## Screening crystals of space group Imm2 by maximum zone-centre phonon frequency without LO shift

We look for a crystal among 11 crystals of space group Imm2 with a maximum zone-centre phonon frequency without LO shift of 280.38 cm⁻¹. A result within 10.00 cm⁻¹ counts. Each candidate is calculated on its own with PBEsol in VASP.

Earlier calculations give the mean nearest-neighbour distance for each candidate. They are listed in the table below.

| candidate | mean nearest-neighbour distance (Å) |
|---|---|
| In3AsPN | 2.3982 |
| Ga3As2P | 2.3877 |
| BeCd2SeS2 | 2.2630 |
| Cu2SiSeS2 | 2.2036 |
| Al2InSb3 | 2.6899 |
| Al3In2P5 | 2.3991 |
| Ga3AsPN | 2.2082 |
| TaNbAsP | 2.5381 |
| MgCdHg3Se5 | 2.6276 |
| Al3AsPN | 2.1818 |
| Mg2Zn3O5 | 1.9701 |

Earlier results for crystals of space group Imm2 show a trend. Those with a larger mean nearest-neighbour distance mostly have a lower maximum zone-centre phonon frequency without LO shift. I used this to choose the next candidate. The first candidate is Al3AsPN. Its maximum zone-centre phonon frequency without LO shift comes out as 507.75 cm⁻¹. The value is too high, so the next crystal needs a larger mean nearest-neighbour distance. We try MgCdHg3Se5 (2.6276 Å) and get 282.96 cm⁻¹. It meets the target within the tolerance. The search needed two runs to find this crystal.